**Target effective hole mass in crystals that contain aluminium**

This search looks for an effective hole mass of 1.724 mₑ, within 0.060 mₑ, among 11 crystals that contain aluminium. Each candidate is calculated in turn, using PBE in CP2K 2026.2. Structure relaxation was done with r2SCAN prior to the calculations listed here. The table lists the minimum direct gap of each candidate from earlier calculations.

```
candidate   structure  minimum direct gap (eV)
Al2InAs2P       I-4m2                    1.224
LaLuAl2O6       P-3m1                    3.757
Hf2TaAlO8         I-4                    3.756
AlInO3       P6_3/mmc                    2.686
TaNbAl2O8        Pnc2                    3.068
GaAlSb2            Cm                    0.587
SrAl2SnO6       I-42m                    1.063
AlGa3O6            R3                    3.600
Al2GaP3          Imm2                    1.931
Al2Ga3InN6         Cm                    1.860
Al3Ga4As7          Cm                    1.043
```

For crystals that contain aluminium, earlier results link the two properties. Those with a larger minimum direct gap mostly have a larger effective hole mass. The next candidate is chosen on this basis. The first candidate is TaNbAl2O8. Its effective hole mass comes out as 1.464 mₑ. The result is below the target. Next is AlGa3O6, whose minimum direct gap is larger, at 3.600 eV. It gives 1.485 mₑ. This is too low. So a crystal with a larger minimum direct gap is next: LaLuAl2O6, with 3.757 eV. It gives 1.746 mₑ. This crystal is the match. The search took three runs.